The aim is to find, among 15 crystals of three elements, one with an effective electron mass of 1.898 mₑ, within 0.060 mₑ. Candidates are calculated one by one with AM05 in SIESTA. Before these calculations, all structures had been relaxed with PBE. From earlier calculations, the candidates have the following band gaps:

| candidate | structure | band gap (eV) |
|---|---|---|
| Mg4Zn3O7 | Imm2 | 2.158 |
| LiTlBr2 | P4/mmm | 1.877 |
| NaLiBr2 | P4/mmm | 3.032 |
| ScInN2 | P4/nmm | 0.484 |
| LaAsSe3 | P2_1/m | 0.609 |
| ZnSiO3 | C2/m | 2.659 |
| ZrHf3O8 | P1 | 3.930 |
| Al4GaSb5 | I-4 | 1.020 |
| LaLuO3 | P-3m1 | 3.067 |
| Mg5ZnO6 | C2/m | 3.436 |
| TiSi3C4 | P3m1 | 0.985 |
| HfSi5N8 | Pm | 2.735 |
| Al2GaSb3 | Imm2 | 0.770 |
| Al3SbAs2 | Pm | 0.958 |
| YInN2 | P4/nmm | 0.632 |

The choice draws on earlier results for crystals of three elements: there, a larger band gap usually comes with a larger effective electron mass.

The search starts with Mg4Zn3O7, which gives 0.264 mₑ.

A larger band gap should raise the result, so ZrHf3O8 (3.930 eV) follows and gives 1.886 mₑ.

ZrHf3O8 meets the target with 1.886 mₑ, after two runs.